Here we search for a substitution energy of 2.29 eV, within 0.07 eV, among 13 point defects in crystals that contain iron. Candidates are calculated one at a time with MACE-MPA-0 in MACE. The table below lists the change in volume per atom for each candidate, taken from earlier calculations.

```
candidate   crystal structure                                                                defect  change in volume (%)
NbAlFe2               Heusler                                            Mo-doped, cell of 32 atoms                −0.456
FeNiB2                   Amm2                                            Co-doped, cell of 24 atoms                −0.029
Fe5SiB2                I4/mcm                                            Al-doped, cell of 32 atoms                 1.183
NaLiFe2As2               P4mm                                             P-doped, cell of 24 atoms                −0.475
GaFe3              Cu3Au type  Sn-doped, −0.75% biaxial strain in the (001) plane, cell of 32 atoms                 1.251
Fe7Co                   Im-3m                                            Ga-doped, cell of 32 atoms                 0.300
FeCoSi4                  R-3m                                            Al-doped, cell of 24 atoms                 3.466
VFe2N3                   P3m1                                            Nb-doped, cell of 24 atoms                 1.357
FeAs2                    Pnnm                                            Mn-doped, cell of 24 atoms                 1.000
LaFe4P12                 Im-3                                            As-doped, cell of 34 atoms                 0.838
HfFe2             cubic Laves                                            Cu-doped, cell of 24 atoms                −0.045
FeNi                     Cmmm                                            Cu-doped, cell of 36 atoms                 0.052
LaCeFe2Si2               P4mm                                            Ba-doped, cell of 24 atoms                 2.815
```

Among point defects in crystals that contain iron, earlier results show the substitution energy mostly rising with the change in volume per atom: a larger change in volume per atom usually means a higher substitution energy. This guides the search.

1. The first candidate is As-doped LaFe4P12, and its substitution energy comes out as 0.59 eV.
2. The result is below the target. We therefore pick a crystal with a larger change in volume per atom, Al-doped FeCoSi4 (3.466 %), and get 2.29 eV.

That meets the target of 2.29 eV within the tolerance, so this is the crystal we wanted.